At what strain along [010] under uniaxial stress does the density of VNiTe4 (P2_1/m) reach 7.180 g/cm³, within 0.004 g/cm³? We answer this with PBEsol calculations in VASP. Pick from -2.4, -1.2, 0, +1.2 and +2.4 %. Those are the only settings we can run.

The first try is at 0 %, and it gives 7.215 g/cm³. With the value too high, we look to what we know: stretching a crystal usually lowers its density. This points to +1.2 %, which gives 7.199 g/cm³. Using a straight line through the last two runs, we expect the target near +2.6 %. The closest setting is +2.4 %, and it gives 7.181 g/cm³. The search ends here, after three runs, since this result meets the target within the tolerance.